### How the lattice parameter b of MoTe2 (single layer) depends on share of Te replaced by Se: status of the search

The aim of this search is the share of Te replaced by Se that brings the lattice parameter b of MoTe2 (single layer) to 6.35 Å within 0.01 Å. All runs use SevenNet-0 in SevenNet. Runs are possible only at 0, 25, 50 and 75 %, so the answer has to come from these settings.

At 75 % I get 5.85 Å. First run: extreme setting, value too low. Remaining settings lie on one side. Run at 25 % gives 6.38 Å.

With the target bracketed by 25 % and 75 %, I chose 50 % between them. The result is 6.35 Å. This is within the tolerance, so I stopped the search after three runs.